Target: a volume per atom of 9.395 Å³ for MgZnO2 (R-3m), within 0.007 Å³. The setting varied is strain along [0001] under uniaxial stress, and each run uses PET-OMAD-S in UPET. Calculations are restricted to -3, -2, -1 and 0 %, with no values in between.

The search starts at 0 %, which gives 9.537 Å³. Current value: too high. As stretching a crystal usually gives it more volume, the search turns to -2 %, which returns 9.438 Å³.

From the last two runs, a linear estimate places the target at roughly -2.9 %. The run at -3 %, the nearest setting, yields 9.391 Å³. That meets the target of 9.395 Å³ within the tolerance, and the search stops after three runs.